Among 11 crystals that contain gallium, which one has an effective hole mass of 0.130 mₑ, within 0.010 mₑ? Calculations with PBE in GPAW check one candidate at a time. The crystal structures were relaxed beforehand with a different method, PBEsol.

The table below gives the band gap for each candidate. The values come from earlier calculations.

| candidate | band gap (eV) |
|---|---|
| Al7GaAs6P2 (Imm2) | 1.3 |
| Al3GaSb2As2 (Cmm2) | 0.5 |
| Al3Ga4InAs8 (R3m) | 0.6 |
| Al3GaInBP6 (Cm) | 0.5 |
| Ga4InAs4P (I-4) | 0.6 |
| AlGa2As3 (Cm) | 0.8 |
| AlGaInAs3 (Cm) | 0.6 |
| Al3Ga2Sb2As3 (Cm) | 0.9 |
| Ga6AsN5 (P31m) | 1.0 |
| MgScGaSnN4 (Pm) | 1.3 |
| Ga4InAs5 (I-4) | 0.3 |

Earlier results for crystals that contain gallium show that a larger band gap mostly goes with a larger effective hole mass. We use this to choose.

Al3Ga2Sb2As3 is calculated first. Its effective hole mass is 0.162 mₑ. The value is too high. A smaller band gap should help, so we try Al3Ga4InAs8 (0.6 eV). It gives 0.125 mₑ. This is the crystal we were looking for.